Finding a target density among crystals that contain phosphorus

The task is to find, among 14 crystals that contain phosphorus, a crystal whose density is 6.1 g/cm³ within 0.1 g/cm³. I run MACE-MPA-0 in MACE for one candidate after another. The mean atomic mass is known for all candidates. The table below shows it.

```
candidate          mean atomic mass (u)
Ca2InPO2 (I4/mmm)                    43
Cu3P (ReO3 type)                     55
SrCo2P2 (I4/mmm)                     53
GaIn3Sb3P (Pmm2)                    101
Zn2SiGeP4 (Pc)                       44
Al2In3P5 (R3m)                       55
HfP2 (P6/mmm)                        80
In2PO5 (P-1)                         43
Al2AsPO8 (I-4)                       24
Ga2In2Sb3P (Cm)                      96
Zr4Al2SbP (Pm)                       71
SnPSe3 (P2_1/c)                      77
Mg2Ge2Sb3P (C2)                      74
AlGaB2P4 (P-42m)                     30
```

Among crystals that contain phosphorus, earlier results show that a higher mean atomic mass mostly comes with a higher density. So I use the mean atomic mass to decide which candidate to try.

I begin the search with Al2AsPO8 and obtain 2.4 g/cm³.

The result is below the target. I therefore choose HfP2, with a higher mean atomic mass of 80 u, and get 8.0 g/cm³.

This is too high, so I take a crystal with a lower mean atomic mass next: Zn2SiGeP4, whose mean atomic mass is 44 u. It gives 3.7 g/cm³.

The last two results, joined by a straight line, point to a mean atomic mass of about 64 u. I pick Zr4Al2SbP, the nearest remaining candidate with 71 u, which gives 6.1 g/cm³.

With this result I have found the crystal I was looking for.